Searching among crystals of two elements for a given minimum direct gap

Candidates from a set of 12 crystals of two elements are calculated in turn, with PBE in Quantum ESPRESSO 7.5, until one has a minimum direct gap within 0.20 eV of 5.23 eV. Earlier calculations provide the following formation energy for the candidates.

```
candidate     structure  formation energy (eV/atom)
GeO2             P3_121                      −1.598
BaCl2              Pnma                      −2.605
TlCl          rock salt                      −1.054
Y2O3             P2_1/m                      −3.503
CuBr        zinc blende                      −0.305
SiGe3             P-4m2                       0.017
ZnO            P4_2/mnm                      −1.394
SiC                R-3m                       0.064
BiF3              Fm-3m                      −2.198
Li2S       antifluorite                      −1.360
Ga2O3             P-3m1                      −1.660
MgF2               Pa-3                      −3.462
```

Earlier results for crystals of two elements show that those with a higher formation energy mostly have a smaller minimum direct gap. This guides the choice.

The first candidate is SiC. Its minimum direct gap comes out as 1.84 eV. The result falls short of the target. The next candidate should have a lower formation energy, and Ga2O3, at −1.660 eV/atom, is chosen. It yields 2.59 eV. Since the value is too low, the search moves to a lower formation energy. MgF2, with −3.462 eV/atom, gives 6.70 eV. A straight line through the last two results puts the target at a formation energy of about −2.817 eV/atom. Of the remaining candidates, BaCl2 is nearest, with −2.605 eV/atom. It gives 5.12 eV. The target was 5.23 eV. This crystal meets it within the tolerance, so the search stops here.